The aim is to find, among 14 crystals that contain indium, one whose band gap comes to 0.909 eV, within 0.100 eV. I ran LAK in VASP for one candidate at a time. Before these calculations, the crystal structures were relaxed with LDA. I already had the mean atomic mass of each candidate. The list follows.

| candidate | structure | mean atomic mass (u) |
|---|---|---|
| AlGa2InSb4 | Cm | 96.04 |
| Sc8AlInN10 | P2/m | 32.08 |
| InAlN2 | P3m1 | 42.45 |
| GaIn2As3 | I-4m2 | 87.35 |
| In3Cu3Sb2 | Pmm2 | 97.33 |
| In4Sb3N | Amm2 | 104.82 |
| Y6AlInN8 | C2/m | 49.21 |
| ScIn3O6 | R3 | 48.54 |
| YScInN3 | C2/m | 48.45 |
| ScInN2 | C2/m | 46.95 |
| GaInN2 | P3m1 | 53.14 |
| AlGa2In3N6 | P31m | 49.58 |
| VInPb2O6 | Amm2 | 67.62 |
| Ga4InN5 | R3m | 46.37 |

For crystals that contain indium, the earlier data suggest a pattern: the mean atomic mass and the band gap mostly move in opposite directions. So when I needed a smaller band gap, I looked at candidates with a higher mean atomic mass. I calculated Y6AlInN8 first. The result was 1.290 eV. To bring the value down, I turned to a crystal with a higher mean atomic mass. That was GaInN2, at 53.14 u, which gave 1.155 eV. The result was above the target, so the next run was VInPb2O6, with its higher mean atomic mass of 67.62 u. It gave 2.517 eV. With VInPb2O6 the value moved away from the target, which the rule of thumb did not predict. The mean atomic mass is not the whole story, and I continued. To bring the value down, I turned to a crystal with a higher mean atomic mass. That was In4Sb3N, at 104.82 u, which gave 0.000 eV. The last two results place the target at a mean atomic mass of about 91.39 u on a straight line. Nearest among the remaining crystals is GaIn2As3 (87.35 u), which gave 0.885 eV. With this result within the tolerance, the search is over after five runs, and this is the crystal I was after.